# A search among crystals with the half-Heusler structure that contain germanium for a given maximum zone-centre phonon frequency without LO shift

The goal is a maximum zone-centre phonon frequency without LO shift of 220.0 cm⁻¹, within 2.0 cm⁻¹, among 8 crystals with the half-Heusler structure that contain germanium. The candidates are calculated one by one with PBEsol in Quantum ESPRESSO. The table below collects the volume per atom for every candidate, taken from earlier calculations.

| candidate | volume per atom (Å³) |
|---|---|
| ZrNiGe | 16.41 |
| TaIrGe | 17.63 |
| BaSrGe | 38.98 |
| AlAgGe | 19.05 |
| CoSiGe | 13.45 |
| ZrPtGe | 19.18 |
| HfNiGe | 16.29 |
| ZrPdGe | 18.82 |

For crystals with the half-Heusler structure that contain germanium, earlier results suggest that the volume per atom and the maximum zone-centre phonon frequency without LO shift mostly move in opposite directions, so those with a larger volume per atom tend to have a lower maximum zone-centre phonon frequency without LO shift. This guides the choice.

For HfNiGe, the first candidate, the calculation yields 246.8 cm⁻¹. That is too high, so a crystal with a larger volume per atom is next: ZrPtGe, whose volume per atom is 19.18 Å³. It gives 213.0 cm⁻¹. Fitting a straight line through the two most recent results gives a volume per atom of about 18.58 Å³, and the nearest remaining candidate, ZrPdGe at 18.82 Å³, yields 220.1 cm⁻¹. With this result the search is complete, as this crystal is the one we set out to find.